**Search over biaxial strain in the (0001) plane for a chosen minimum direct gap in In2SeS (P-3m1)**

Aim: find the biaxial strain in the (0001) plane at which In2SeS (P-3m1) has a minimum direct gap of 1.172 eV, within 0.010 eV. Calculations with HSE06@PBE in GPAW 26.7.0. Structures: relaxed with PBE+D3(BJ) before these calculations. Only the following settings are open for runs: -0.5, 0, +0.5 and +1 %.

Starting at 0 %, the result is 1.266 eV. Above target. To find the direction, a second run at +0.5 %: 1.172 eV. The target was 1.172 eV, and this result is within tolerance. Done.